## Tuning the lattice parameter c of YCo5 (P6/mmm) by share of Co replaced by Cu

Question: at which share of Co replaced by Cu does the lattice parameter c of YCo5 (P6/mmm) reach 3.902 Å, within 0.001 Å? Answered by calculations with PBEsol in VASP. Only the settings 0, 3.33, 6.67 and 10 % are available for calculation.

Run 1 (10 %): 3.911 Å. Since the first run already sat at an end of the range and came out too high, every remaining candidate lies on one side of it. Next: 3.33 %. Result: 3.896 Å. By a straight line through the last two points, the target lies at about 6.0 %. Next run at 6.67 %, the nearest possible setting, gives 3.902 Å. This is within the tolerance, and the search ends.